The target is a minimum direct gap of 2.134 eV for AlAs (zinc blende), with a tolerance of 0.007 eV. We vary the biaxial strain in the (001) plane and compute each setting with PBE+D3 in SIESTA 5.4.2. Runs are possible only at -3, -2, -1 and 0 %, and the search therefore stays within this set.

The first run, at -1 %, gives 2.041 eV.

Too low. A single run gives no direction, so we add a run at -3 %, which yields 2.130 eV.

With this result inside the tolerance around the target of 2.134 eV, the search concludes after two runs.